Which share of Pt replaced by Pd gives Pt2SiGe (Pmn2_1) a formation energy of −0.5733 eV/atom, within 0.0040 eV/atom? We address this with PBEsol calculations in VASP 6.6.1. Calculations are available only at 0, 25, 50, 75 and 100 %.

We start at 25 %. This gives −0.6167 eV/atom. The result lies below the target. A second run at 75 % is needed to find the direction. It yields −0.5818 eV/atom. The change moved toward the target but fell short. The next run goes further, to 100 %. This yields −0.5639 eV/atom. The target of −0.5733 eV/atom lies between the results for 75 % and 100 %. These are neighbouring settings. Neither result lies within the tolerance. The closest is 75 %, with −0.5818 eV/atom. Linear interpolation reaches the target at about 87 %.